Finding the biaxial strain in the (11-20) plane that gives AlN (wurtzite) a chosen basal-plane lattice thermal conductivity at 300 K

For AlN (wurtzite), what biaxial strain in the (11-20) plane gives a basal-plane lattice thermal conductivity at 300 K of 335.0 W/(m K) within 1.0 W/(m K)? Calculations with PET-OMAD-S, done in UPET, will tell us. Keep in mind that the search is limited to the settings -2.25, -1.5, -0.75 and 0 %, because runs can only be carried out at these.

Our first calculation is at 0 %. The result is 316.6 W/(m K). With the starting setting at one extreme and its result too low, the remaining options all lay in one direction. Following that direction, -1.5 % was run next and gave 342.7 W/(m K).

From a linear estimate based on the last two runs, about -1.06 % should reach the target. The closest setting available is -0.75 %, giving 334.3 W/(m K). The value is within the tolerance, which completes the search after three runs.